For La4N2O3 (P-6m2), the pressure is sought at which the lattice parameter c equals 3.51 Å within a tolerance of 0.01 Å. The lattice parameter c is calculated with PBE using VASP. Calculations are available only at 0, 1.5, 3 and 4.5 GPa.

The first run, at 0 GPa, gives 3.56 Å. So far the result is too high. It is known that pressure usually shortens the lattice parameters. The search therefore moves to 1.5 GPa, and the result there is 3.54 Å.

The last step moved the value in the right direction but not far enough. The next run is at 3 GPa, further along, and gives 3.53 Å. Since the previous step went the right way but fell short, the next setting lies further on, at 4.5 GPa. It gives 3.51 Å. The result meets the target of 3.51 Å within the tolerance, so the search stops after four runs.